Finding the biaxial strain in the plane normal to [001] that gives BP (zinc blende) a chosen volume per atom

The aim is to find the biaxial strain in the plane normal to [001] at which BP (zinc blende) has a volume per atom of 10.91 Å³, to within 0.03 Å³. Each trial setting is calculated with LDA using the unnamed plane-wave code. Runs are available at -3, -2.5, -2, -1.5, -1, -0.5, 0, +0.5, +1, +1.5, +2, +2.5 and +3 % and at no other settings.

Starting at 0 %, we get a result of 11.32 Å³. The value obtained so far is too high. Since stretching a crystal usually gives it more volume, the next run uses -2 %, which gives 10.97 Å³. Fitting a straight line through the last two runs, we expect the target near -2.34 %. The closest setting available is -2.5 %, and there the result is 10.89 Å³. That is within the tolerance, and the search stops here, after three runs in total.